The aim is to find the strain along [0001] under uniaxial stress at which NaCoO2 (R-3m) has a density of 5.246 g/cm³, to within 0.008 g/cm³. Calculations use PET-MAD-S 1.6 in UPET 0.3.1. Calculations can be done at -4.5, -3, -1.5 and 0 % only.

A first calculation at 0 % yields 5.095 g/cm³. So far the value is too low. We know that stretching a crystal usually lowers its density. The search therefore moves to −3 % and obtains 5.197 g/cm³. From a straight line through the last two points, the target lies at about −4.4 %. The run at −4.5 % gives 5.248 g/cm³. This value is within the tolerance of the target. The search took three runs in total.